### Which of the crystals that contain lithium meets a refractive index target

Aim: among 10 crystals that contain lithium, find one with a refractive index of 2.06, within 0.02. Candidates are calculated one by one with PBEsol in VASP.

Band gap of each candidate, from earlier calculations:

```
candidate	structure	band gap (eV)
Li2HSCl	Imma	3.715
LiCl	wurtzite	5.850
Cs2LiGaH4F2	C2/m	2.313
Li6AsPO8	Pm	4.565
Li8SO3	Pm-3m	3.226
Na3LiO2	Pn-3m	2.380
LiPO3	R-3c	3.669
LiScO2	Pnma	4.243
Na5Li3Te4	P-43m	2.299
Li8PH2N	I-4	1.433
```

For crystals that contain lithium, band gap and refractive index have mostly moved in opposite directions in earlier results: a larger band gap, a lower refractive index. Candidates are picked accordingly.

For Cs2LiGaH4F2, calculated first, the result is 1.79. Being below the target, this result points to a crystal with a smaller band gap. Li8PH2N, whose band gap is 1.433 eV, gives 2.47. A straight line through the last two results puts the target at a band gap of about 1.964 eV. Nearest among those left: Na5Li3Te4 (2.299 eV), giving 2.14. End of search, three runs in total. By the results and the rule used to choose candidates, the band gap sought lies between 2.299 eV and 2.313 eV. No untried candidate has a band gap in this window. Closest: Na5Li3Te4, with 2.14.